We wish to determine the thickness of a film with (101) faces for which Li2PdH4 (I4/mmm) has an ionisation energy of 5.55 eV, allowing a tolerance of 0.01 eV. Each trial is a calculation with PBE, carried out in GPAW. The admissible settings for a run are 3.7, 7.4, 11 and 14.7 Å. No other values can be treated.

At 3.7 Å, the initial run gives 5.59 eV.
The first run was made at the extreme setting, and the value obtained is too high. Only settings on one side remain, so 7.4 Å is taken next. It gives 5.55 eV.
This lies within the tolerance of the target, and the search ends here after two runs.